This search covers 13 crystals that contain gallium. It looks for a formation energy of −0.4755 eV/atom, within 0.0500 eV/atom. Each run is a PBE calculation in Quantum ESPRESSO for a single candidate. The volume per atom of each candidate is known from earlier calculations. The values are listed below.

| candidate | volume per atom (Å³) |
|---|---|
| Ga3InAsP3 (Amm2) | 22.9 |
| AlGaIn2As2N2 (P2) | 19.1 |
| Y3Al3Ga2N8 (P3m1) | 13.7 |
| GaCuO2 (P3m1) | 12.5 |
| Y6GaInN8 (C2/m) | 13.9 |
| ZnGa2Ir2 (I4/mmm) | 15.9 |
| LiGaTeO (P3m1) | 18.4 |
| Sc2GaIn3N6 (P4mm) | 12.0 |
| LuYGaN3 (Imm2) | 12.8 |
| Sc2AlGaO6 (R3) | 10.5 |
| Al3Ga2As3P2 (Imm2) | 22.5 |
| LiGa2 (fluorite) | 17.9 |
| GaBi (R-3m) | 26.9 |

For crystals that contain gallium, earlier results link the volume per atom to the formation energy. A larger volume per atom mostly means a higher formation energy. Candidates are chosen accordingly.

Run 1: GaBi. Result: 0.1434 eV/atom.

The last result is too high. A crystal with a smaller volume per atom is next. This is Ga3InAsP3, with a volume per atom of 22.9 Å³. It gives −0.3500 eV/atom.

The target should lie near a volume per atom of 21.9 Å³, by a straight line through the last two results. Al3Ga2As3P2 has 22.5 Å³, the nearest value left. The calculation gives −0.4773 eV/atom.

This crystal is the one sought. The search ends after three runs.